**Target density of GeO2 (P4_2/mnm): scan in biaxial strain in the (001) plane**

At which biaxial strain in the (001) plane does GeO2 (P4_2/mnm) reach a density of 5.822 g/cm³, within 0.010 g/cm³? This is determined by calculations with PBE in VASP. Runs exist for -1.6, -0.8, 0, +0.8 and +1.6 % only. Other settings are not covered.

At 0 %, the first calculation yields 5.854 g/cm³.

+1.6 % is chosen next. The value so far is too high, and stretching a crystal usually lowers its density. The run with +1.6 % gives 5.724 g/cm³.

The results at 0 % and +1.6 % enclose the target. A run at +0.8 %, between the two, gives 5.789 g/cm³.

The target 5.822 g/cm³ is bracketed but not met. The results for 0 % and +0.8 %, two neighbouring settings, both miss the tolerance. 0 % is the closer of the two, with 5.854 g/cm³. A linear fit through both results meets 5.822 g/cm³ at about +0.39 %.